Using PBE+D3(BJ) in VASP, we calculate the density of one candidate at a time, looking among 11 crystals that contain tellurium for one that gives 7.4 g/cm³ within 0.3 g/cm³.

We already have the mean atomic mass for all the candidates, as listed here.

```
candidate,mean atomic mass (u)
Na3TeH (Pm-3m),39.52
WTe2 (P6_3/mmc),146.35
Ga8TeS7 (Pm),56.86
Be2TeS2 (P-4m2),41.95
PtTe2 (CdI2 type),150.09
Li3TeH (Pm-3m),29.89
TaTe (CsCl type),154.27
MoTe2 (P2_1/m),117.05
RbTe4 (P4/mmm),119.17
SnTe (P4/mmm),123.16
NbTe2 (CdI2 type),116.04
```

Earlier results for crystals that contain tellurium show that those with a higher mean atomic mass mostly have a higher density. We can use this to guide our choice.

We start with RbTe4. The calculation gives 5.4 g/cm³. Too low. The next candidate should have a higher mean atomic mass, so we take WTe2, at 146.35 u, and get 10.0 g/cm³. From a linear estimate through the last two points, the target lay near a mean atomic mass of 130.99 u. The nearest candidate left was SnTe, with 123.16 u. Its result was 7.3 g/cm³. This is within the tolerance of the target, so this crystal is the one we were looking for.